### Finding the right strain along [111] under uniaxial stress for the mean nearest-neighbour distance of SiC (zinc blende)

To find the strain along [111] under uniaxial stress at which SiC (zinc blende) has a mean nearest-neighbour distance of 1.884 Å (within 0.001 Å), I did a series of LDA runs with GPAW 26.7.0. I should mention that I'm limited to 0, +1.5, +3 and +4.5 %, and runs at any other setting aren't possible.

Starting at 0 %, I obtained 1.877 Å. Because stretching a crystal usually moves its atoms apart, a value that is too low tells you which side of the range to search. I therefore went to +1.5 % and got 1.881 Å. A straight line through the last two runs reaches the target at about +2.6 %. The nearest available setting is +3 %, which gave 1.884 Å. That falls within the tolerance, so no further runs were needed.

The table below gathers all of those runs, in the order they were made.

| strain (%) | mean nearest-neighbour distance (Å) |
|---|---|
| 0 | 1.877 |
| 1.5 | 1.881 |
| 3 | 1.884 |